Calculations with LDA in VASP 6.6.1 are used to locate the number of layers at which the minimum direct gap of PtS2 (CdI2 type) reaches 0.846 eV to within 0.050 eV. The crystal structures had been relaxed with PBE+D3(BJ) before these calculations. Runs are limited to 1, 2, 3 and 5 layers, and no intermediate settings are available.

The initial calculation at 3 layers yields 1.034 eV. The value exceeds the target. Since one run alone does not indicate the direction, we try 1 layer next and obtain 1.846 eV. Reversing direction after a step that went the wrong way, we run at 5 layers and find 0.838 eV. The target value is thus reached within the tolerance, and the search ends at this point.